**Which pressure brings GaInN2 (P3m1) to the set lattice parameter c**

Goal: find the pressure at which the lattice parameter c of GaInN2 (P3m1) reaches 5.479 Å, within 0.004 Å. Calculations with PET-OMAD-S in UPET 0.3.1 answer this. Runs are possible only at 0, 3, 6 and 9 GPa.

Starting at 0 GPa: 5.512 Å. Current result too high, and pressure usually shortens the lattice parameters, so the search moves to 3 GPa. Result: 5.481 Å. This is within the tolerance, so the search ends.